To find the shear strain between [1-100] and [11-20] at which the mean nearest-neighbour distance of Ti2TaSiC2 (P3m1) comes to 2.2179 Å within 0.0010 Å, we ran MACE-MPA-0 calculations in MACE 0.3.16. Calculations could be set up at 0, +1.5, +3 and +4.5 % and at no other settings.

We started at 0 %, which gave 2.2255 Å.

After the first run at the end of the range gave too high a value, the only settings left were on one side of it. We ran +1.5 % next. The result was 2.2180 Å.

With that, the target was met and the search was closed.